## Candidates for a given maximum zone-centre phonon frequency without LO shift from crystals of space group P4/mmm

Among 8 crystals of space group P4/mmm, which one has a maximum zone-centre phonon frequency without LO shift of 468.86 cm⁻¹? The tolerance is 10.00 cm⁻¹. Candidates are calculated one after another with MACE-MPA-0 in MACE.

Earlier calculations provide one mean nearest-neighbour distance per candidate. The table lists these values.

| candidate | mean nearest-neighbour distance (Å) |
|---|---|
| BaCaNb2O6 | 2.199 |
| LaScN2 | 2.487 |
| K2NbSbO6 | 2.181 |
| TiNbAsC | 2.392 |
| ScGaN2 | 2.211 |
| NaCa2V3O10 | 1.973 |
| KInSn2O6 | 2.190 |
| WSeO6 | 1.874 |

Earlier results for crystals of space group P4/mmm show that those with a larger mean nearest-neighbour distance mostly have a lower maximum zone-centre phonon frequency without LO shift. This trend guides the choice of candidates. The calculation for LaScN2 comes first. It yields 425.49 cm⁻¹. This is too low. A crystal with a smaller mean nearest-neighbour distance is next: TiNbAsC, with 2.392 Å. It gives 358.92 cm⁻¹. The result for TiNbAsC runs against the rule. Clearly mean nearest-neighbour distance is not the only factor. Since the value is too low, we turn to ScGaN2, with a smaller mean nearest-neighbour distance of 2.211 Å. The result is 461.90 cm⁻¹. The tolerance is met by this crystal. The search took three runs in total.